The question is at which biaxial strain in the (0001) plane the volume per atom of Ag (hcp) reaches 18.23 Å³, within 0.03 Å³. We answer it with PBE calculations in the unnamed plane-wave code. Only -1.5, -0.75, 0, +0.75 and +1.5 % are possible settings for a run here.

At 0 % the result is 17.90 Å³. We are too low at the moment. We know that stretching a crystal usually gives it more volume. That points to +0.75 %, which gives 18.06 Å³. The linear estimate from the last two runs is about +1.55 %. The nearest setting we can use is +1.5 %: 18.22 Å³. The result matches 18.23 Å³ within the tolerance, which ends the search after three runs.